## Strain along [010] under uniaxial stress as a handle on the transverse strain of Pt4Si3Ge (Pm)

Task: find the strain along [010] under uniaxial stress at which the transverse strain of Pt4Si3Ge (Pm) reaches -0.6 %, within 0.1 %. Each trial is a PBE calculation in VASP. The settings that can be run are -1.6, -0.8, +0.8 and +1.6 %, and nothing in between.

We start at +0.8 % and obtain -0.3 %. So far the result is too high, and it is known that a crystal that is stretched in one direction usually shrinks across it. The search therefore continues with +1.6 % and obtains -0.6 %. With this, the result is within the tolerance and we stop after two runs.